For AgCl (rock salt), the pressure that gives a density of 5.76 g/cm³, within 0.02 g/cm³, is sought with r2SCAN+D3(BJ) calculations in GPAW. The search is limited to runs at 0, 1, 2 and 4 GPa.

Run one: 2 GPa, with 5.89 g/cm³. The value so far is too high. Since pressure raises the density, the next run uses 1 GPa, which gives 5.80 g/cm³. The last step went the right way but not far enough. At 0 GPa, further on, the result is 5.70 g/cm³. Neither 0 GPa nor 1 GPa gives a result within tolerance of the target, 5.76 g/cm³, although the target lies between their results. The nearer one is 1 GPa (5.80 g/cm³). By a straight line between the two, the target would be reached at about 0.6 GPa.

The table below lists each run in the order it was made.

```
pressure (GPa)  density (g/cm³)
2                          5.89
1                          5.80
0                          5.70
```